For Si4SnC5 (P3m1), we looked for the pressure at which the lattice parameter a was 3.184 Å, give or take 0.002 Å. We ran PBE in VASP 6.6.1 at one setting after another. We could only run calculations at 0, 1.5, 3 and 6 GPa, so we limited the search to these settings.

The first run, at 0 GPa, gave 3.193 Å. At this point the value was too high. We knew that pressure usually shortens the lattice parameters, so we chose 3 GPa as the next setting, on the side that this pointed to. It gave 3.176 Å. We drew a straight line through the last two results. It crossed the target at about 1.6 GPa, so we ran the nearest available setting, 1.5 GPa, and got 3.185 Å. The value lay within the tolerance, and the search was complete after three runs.